Which of 10 crystals of space group P6_422 has a maximum zone-centre phonon frequency without LO shift of 484 cm⁻¹, within 20 cm⁻¹? You calculate the maximum zone-centre phonon frequency without LO shift for one candidate at a time with PET-MAD-S 1.6 in UPET.

For each candidate you already know the mean atomic mass, as listed here.

```
candidate  mean atomic mass (u)
NbCu2                     73.33
TaAg2                    132.23
SiO2                      20.03
ZnS                       48.72
CrSi2                     36.06
TaIr2                    188.46
ZnTe                      96.49
TaRu2                    127.70
ZnSe                      72.18
ZnO                       40.69
```

We pick candidates with a simple rule that holds for crystals of space group P6_422: a higher mean atomic mass usually comes with a lower maximum zone-centre phonon frequency without LO shift. The search begins with NbCu2. The calculation yields a maximum zone-centre phonon frequency without LO shift of 244 cm⁻¹. Too low, so you choose CrSi2, whose mean atomic mass is lower at 36.06 u. The calculation gives 471 cm⁻¹. That matches the target of 484 cm⁻¹, and the search ends after two runs.